Searching crystals of three elements for a chosen minimum direct gap

In this example, the question is which of 11 crystals of three elements has a minimum direct gap of 4.33 eV, within 0.10 eV. We calculate the minimum direct gap for one candidate at a time, using r2SCAN in VASP. Before these calculations, the crystal structures had been relaxed with PBE.

Before starting, here is the mean atomic mass of each candidate, which is already known.

| candidate | structure | mean atomic mass (u) |
|---|---|---|
| CaBe3O4 | P-62c | 16 |
| K4HgP2 | R-3m | 60 |
| K2WO4 | spinel | 47 |
| ZnSiN2 | Pna2_1 | 30 |
| HfGeTe4 | Cmc2_1 | 127 |
| Si4Ge3Sn | Cm | 56 |
| ScInN2 | C2/m | 47 |
| Mg3CdO4 | Cm | 31 |
| HfSiO4 | P-42_1m | 45 |
| AlBAs2 | R3m | 47 |
| Ge2Se3S | C2 | 69 |

Here a trend helps: among crystals of three elements, a higher mean atomic mass mostly goes with a smaller minimum direct gap, according to earlier results. This guides which candidate to try next. First on the list is K4HgP2, which gives a minimum direct gap of 1.30 eV. This is too low, so a crystal with a lower mean atomic mass is taken next: CaBe3O4, with 16 u. It gives 4.35 eV. This crystal matches the target, which ends the search after two runs.